## Choice of strain along [001] under uniaxial stress for a set density of TiIr3O8 (Cmmm)

Which strain along [001] under uniaxial stress gives TiIr3O8 (Cmmm) a density of 9.795 g/cm³? The tolerance is 0.004 g/cm³. Runs with PBEsol in VASP 6.6.1 settle this. Runs are available only at the following settings: -2, -1, 0, +1 and +2 %.

At 0 % the result is 9.818 g/cm³.

The result up to now is too high. The relevant fact is that stretching a crystal usually lowers its density. This points toward +2 %. At +2 % the value is 9.774 g/cm³.

The last two runs define a straight line. It meets the target at about +1.0 %. At +1 %, the nearest setting, the value is 9.797 g/cm³.

This lies within the tolerance, and the search ends.